# Screening of crystals of space group Pm by transverse speed of sound

We search 13 crystals of space group Pm for a transverse speed of sound of 2.977 km/s, within 0.040 km/s, calculating one candidate at a time with PET-OMat-S in UPET 0.3.1.

Values of the mean nearest-neighbour distance for all candidates were available from earlier calculations and are collected below.

| candidate | mean nearest-neighbour distance (Å) |
|---|---|
| Ga3In3SbAsP4 | 2.49 |
| Ni3PdSi4 | 2.32 |
| SiGeSn3 | 2.63 |
| ZrHf2N4 | 2.05 |
| AlGa3SbAsP2 | 2.43 |
| Mn3PdIrMo3 | 2.54 |
| Sr4Ca4GeSn3 | 3.25 |
| Ga3InAs2N2 | 2.16 |
| Zn6Te3Se2S | 2.50 |
| CoNiPdPt | 2.61 |
| Ge3PbTe2SeS | 2.71 |
| Ni3IrSi4 | 2.32 |
| AlGa3In2P6 | 2.41 |

Earlier results for crystals of space group Pm show that those with a larger mean nearest-neighbour distance mostly have a lower transverse speed of sound. This trend guides the choice of candidates.

Starting with Ni3IrSi4, the result is 3.087 km/s.

Being above the target, this calls for a larger mean nearest-neighbour distance. AlGa3In2P6, at 2.41 Å, gives 3.177 km/s.

Against the rule of thumb, the value for AlGa3In2P6 departs from the target. The mean nearest-neighbour distance is therefore only a partial guide, and the search continues. Being above the target, this calls for a larger mean nearest-neighbour distance. Mn3PdIrMo3, at 2.54 Å, gives 2.778 km/s.

From a straight line through the two latest results, the target corresponds to a mean nearest-neighbour distance of roughly 2.48 Å. Among the remaining crystals, Ga3In3SbAsP4 (2.49 Å) is closest. Its result is 2.624 km/s.

The result for Ga3In3SbAsP4 moved away from the target, against the rule of thumb, so the mean nearest-neighbour distance is not all that counts. The search continues. Being below the target, this calls for a smaller mean nearest-neighbour distance. AlGa3SbAsP2, at 2.43 Å, gives 2.969 km/s.

The crystal matches the target value 2.977 km/s within the tolerance, which ends the search.